### Target density of C (diamond): scan over biaxial strain in the (001) plane

The task was to find the biaxial strain in the (001) plane at which the density of C (diamond) reached 3.477 g/cm³, within 0.020 g/cm³. This was answered with calculations using r2SCAN+D3(BJ) in VASP. Only the settings -2.4, -1.2, 0, +1.2 and +2.4 % were accessible to the calculations.

The search began with a run at 0 % and a result of 3.551 g/cm³.

The value at that point was too high. Since stretching a crystal usually lowers its density, the next run used +1.2 %, which gave 3.477 g/cm³. With this result inside the tolerance, the search was complete after two runs.